Finding the biaxial strain in the (0001) plane that gives NiPd (R-3m) its desired in-plane stress

Calculations with PBEsol, performed in VASP, are used to locate the biaxial strain in the (0001) plane at which NiPd (R-3m) has an in-plane stress of 7.131 GPa, within 0.800 GPa. Within this study, a crystal can be computed at -2, -1, +1 and +2 % only.

At −1 %, the starting point, the calculation returns −4.100 GPa. It is well established that more stretching needs more tensile stress. As the current result was too low, the setting +1 % was the sensible next choice, and it returned 3.594 GPa. A straight line through the last two runs reaches the target at about +1.9 %. The nearest available setting is +2 %, which gives 6.792 GPa. With this result inside the tolerance, the search is complete after three runs.

Taken together, the runs described above are set out in the table that follows, in chronological order.

```
strain (%)  in-plane stress (GPa)
−1                         −4.100
1                           3.594
2                           6.792
```